This page records a search among 14 films with (100) faces for an ionisation energy of 6.584 eV (tolerance 0.200 eV). Each candidate was calculated individually with PBEsol as implemented in VASP.

For each candidate, the band gap has already been calculated. These values are collected below.

| candidate | crystal structure | film | band gap (eV) |
|---|---|---|---|
| ZrGeO4(100) | Cmmm | 6.5 Å | 1.733 |
| GeSnO4(100) | P-42_1m | 6.9 Å | 1.812 |
| Ga2AsCl(100) | Pmn2_1 | 6.0 Å | 0.677 |
| ZnO(100) | P4_2/mnm | 5.5 Å | 1.373 |
| RbNaLi2O2(100) | Pmn2_1 | 5.2 Å | 1.441 |
| La2Zn2SbAsO2(100) | – | 8 Å, As at the surface | 0.732 |
| MgCd2Se3(100) | I-4m2 | 8.6 Å | 1.718 |
| BaSrZr2O6(100) | I-42m | 8.7 Å | 3.572 |
| Cd2Hg3Te4Se(100) | Imm2 | 4.6 Å | 1.480 |
| MnZnCl2F2(100) | Cmmm | 6.8 Å | 1.198 |
| GeSn(100) | Pmma | 4.3 Å, H-capped | 1.396 |
| Al5SbAs4(100) | I-4m2 | 8.2 Å | 0.683 |
| Sb2PClO(100) | P4/nmm | 7.8 Å | 0.499 |
| CdO(100) | P4_2/mnm | 9.2 Å | 0.350 |

For films with (100) faces, earlier results indicate that the ionisation energy is mostly higher where the band gap is larger. The choice of candidates follows this tendency.

The search begins with Sb2PClO(100), which gives 4.772 eV. The value lies below the target. Cd2Hg3Te4Se(100), whose band gap is larger at 1.480 eV, is therefore calculated next and gives 5.207 eV. The next candidate is ZrGeO4(100), selected for its larger band gap of 1.733 eV, since the previous value was too low. Its result is 7.960 eV. Linear estimate from the last two results: a band gap of about 1.607 eV. The closest remaining candidate is MgCd2Se3(100), at 1.718 eV. It gives 5.906 eV. With four runs completed, the search is closed without a result. The wanted crystal is expected to have a band gap somewhere between 1.718 eV and 1.733 eV, according to the results and the rule followed throughout, and no untried candidate meets this condition. The closest value was 5.906 eV, found for MgCd2Se3(100).